From a set of 11 crystals that contain indium, a crystal with an effective electron mass of 0.417 mₑ, allowing a deviation of 0.020 mₑ, is to be found. Each candidate is calculated individually in VASP 6.6.1 at the r2SCAN level.

Values of minimum direct gap from earlier calculations are given for each candidate in the following table.

| candidate | structure | minimum direct gap (eV) |
|---|---|---|
| AlGaIn3P5 | Imm2 | 1.563 |
| YTaNbInO8 | P2 | 4.027 |
| AlIn3P4 | Pm | 1.623 |
| Al5InN6 | P3m1 | 1.858 |
| Al3Ga2In2Sb7 | I-4m2 | 0.809 |
| GaInP2 | R3m | 1.078 |
| Al5In3As8 | P3m1 | 1.098 |
| In5CuSe4S4 | Cmm2 | 0.521 |
| ScIn3N4 | Pm | 1.045 |
| In2Pb3O6 | I4/mmm | 1.620 |
| ScAl2InS6 | Cm | 1.929 |

Candidates are selected using a trend found in earlier results for crystals that contain indium: those with a larger minimum direct gap mostly have a larger effective electron mass.

The calculation of ScAl2InS6 is carried out first and gives 0.459 mₑ. This result is above the target, so a crystal with a smaller minimum direct gap is taken next: Al5InN6, whose minimum direct gap is 1.858 eV. It gives 0.430 mₑ. This is within the tolerance around the target of 0.417 mₑ, so this crystal is the one sought. The search is ended after two runs.